The aim is the strain along [010] under uniaxial stress at which Ca2RuO4 (Cmce) has a volume per atom of 12.873 Å³, to within 0.005 Å³. Calculations use SevenNet-0 in SevenNet 0.13.0. Runs are restricted to -1.5, -0.75, 0, +0.75 and +1.5 %, and the search is confined to these settings.

Starting at 0 %, the result is 12.815 Å³. It is known that stretching a crystal usually gives it more volume. Because the current value is too low, the next run used +1.5 % and obtained 12.870 Å³. This is within the tolerance. The search is complete after two runs.